At which biaxial strain in the (001) plane does the maximum zone-centre phonon frequency without LO shift of ZrO2 (P4_2/nmc) come to 672.23 cm⁻¹ within 4.00 cm⁻¹? This was determined from a series of PBE calculations performed with GPAW 26.7.0. Runs are available at -3.6, -2.4, -1.2 and 0 % and at no other settings.

We began at −1.2 %, which yields 645.83 cm⁻¹. The value is too low. A further run at 0 % was needed to determine the direction of the trend, and gives 621.33 cm⁻¹. A linear estimate based on the last two points places the target near −2.5 %. We therefore ran at −2.4 %, the closest setting available, and obtained 669.73 cm⁻¹. This meets the target within the tolerance, and the search is therefore complete.